Here we look for the biaxial strain in the (001) plane at which the minimum direct gap of Ba2SrHfTi2O9 (Cmmm) equals 2.670 eV, within 0.003 eV, based on r2SCAN calculations in GPAW. Runs are available only at the following settings: -2, -1, 0, +1 and +2 %.

The first run, at 0 %, gives 2.650 eV.

The value is below the target, and a single run cannot tell the direction. A second run at +2 % gives 2.576 eV.

A linear estimate from the last two runs points to about −0.5 %. The run is made at −1 %, the nearest available setting, and yields 2.663 eV.

The last step went the right way but not far enough, so the next run goes further, to −2 %. It gives 2.671 eV.

This is close enough to 2.670 eV, so no further runs are needed.

An interpolation between the runs puts the point of exactly 2.670 eV at about −1.88 %.